### How the strain along [111] under uniaxial stress can be chosen to give Al2Ir (antifluorite) a required volume per atom

In this example we ask at which strain along [111] under uniaxial stress the volume per atom of Al2Ir (antifluorite) reaches 16.353 Å³, within 0.010 Å³. We answer the question with calculations using LDA in SIESTA. Only the settings -2, -1, 0, +1 and +2 % are available for the calculations.

A first calculation is made at +2 %. The result is 16.490 Å³.

Our result is too high, and we use what is known to decide the next step. As stretching a crystal usually gives it more volume, the appropriate setting is +1 %. With it we obtain 16.443 Å³.

If we draw a straight line through the last two runs, it meets the target at roughly −0.9 %. We therefore take the nearest available setting, −1 %, and obtain 16.348 Å³.

Since this value is close enough to the target of 16.353 Å³, the search is complete. It took three runs.